### A target mean nearest-neighbour distance among crystals of space group Pmma

Which crystal, of 8 crystals of space group Pmma, reaches a mean nearest-neighbour distance of 2.5707 Å, within 0.0300 Å? Candidates are calculated singly with PBE in SIESTA 5.4.2. For every candidate the mean atomic mass is known in advance:

| candidate | mean atomic mass (u) |
|---|---|
| HfTaSi4 | 78.63 |
| TiTaSi4 | 56.86 |
| ZnCdPbO4 | 64.14 |
| TaSbO5 | 54.67 |
| RuWO5 | 52.13 |
| TaWSi4 | 79.52 |
| PtMo | 145.52 |
| ZrTaSi4 | 64.09 |

For crystals of space group Pmma, earlier results link a higher mean atomic mass to a larger mean nearest-neighbour distance in most cases, which helps pick the next candidate. TiTaSi4 comes first. Its mean nearest-neighbour distance is 2.5241 Å. Too low. Next comes ZnCdPbO4, with a higher mean atomic mass of 64.14 u. Result: 2.1030 Å. The result for ZnCdPbO4 moved away from the target, against the rule of thumb. So the mean atomic mass is not all that counts. The search continues. Since the value is too low, TaWSi4 is tried next for its higher mean atomic mass of 79.52 u. It gives 2.6321 Å. The last two results, joined by a straight line, reach the target at a mean atomic mass of about 77.74 u. Of those left, HfTaSi4 (78.63 u) is closest. It gives 2.5597 Å. A match. Search finished after four runs.